We want the mean nearest-neighbour distance of HfTiN (Cmmm) at 2.1115 Å, within 0.0006 Å. Calculations with PET-OMAD-S in UPET tell us which thickness of a film with (010) faces achieves this. We treat the settings as a discrete list: 3.8, 7.5, 11.3 and 15.1 Å. A run at any value outside this list is not possible.

We start with 3.8 Å and obtain 2.0908 Å. Our first choice is the setting at one end of the range, and the result is too low. Only one side is left to search. We continue with 11.3 Å, which gives 2.1113 Å. This result meets the target within the tolerance, and the search ends.